Which of 13 crystals that contain lanthanum has a formation energy of −2.497 eV/atom, within 0.090 eV/atom? The formation energy is calculated with PBEsol in VASP 6.6.1, one candidate at a time.

Earlier calculations give the following values of mean nearest-neighbour distance for the candidates:

| candidate | structure | mean nearest-neighbour distance (Å) |
|---|---|---|
| K2LaLuTe4 | C2/m | 3.16 |
| La4Si3O12 | R-3m | 1.91 |
| LaCoO3 | R-3c | 2.01 |
| La2SnS2N2 | P-6m2 | 2.49 |
| LaAsO4 | I4_1/a | 1.85 |
| Cs2NaLaBr2Cl4 | I4/mmm | 2.98 |
| KLaO2 | P6_3/mmc | 2.44 |
| LaAl3C3 | P6_3/mmc | 2.13 |
| La2AlFeO6 | P4/mmm | 2.04 |
| LaY2AlO6 | P3m1 | 2.18 |
| LaLuAl2O6 | Pm | 1.94 |
| La2TiMnS6 | Fm-3m | 2.46 |
| LaYGa2O6 | Fm-3m | 2.07 |

For crystals that contain lanthanum, earlier results link a larger mean nearest-neighbour distance mostly to a higher formation energy. The search uses this to choose candidates.

1. The first candidate is K2LaLuTe4, with a formation energy of −1.377 eV/atom.
2. Too high, hence a smaller mean nearest-neighbour distance. La2TiMnS6, at 2.46 Å, gives −1.461 eV/atom.
3. This is too high, so a crystal with a smaller mean nearest-neighbour distance comes next: La2AlFeO6, with 2.04 Å. It gives −2.958 eV/atom.
4. A straight line through the last two points calls for a mean nearest-neighbour distance of about 2.17 Å. LaY2AlO6, whose mean nearest-neighbour distance is 2.18 Å, comes nearest and gives −3.211 eV/atom.
5. The result for LaY2AlO6 goes the wrong way, showing that mean nearest-neighbour distance is not all that counts. The search continues. To bring the value up, KLaO2 with a larger mean nearest-neighbour distance (2.44 Å) is calculated next: −2.517 eV/atom.

The value falls inside the tolerance, so the search stops with this crystal.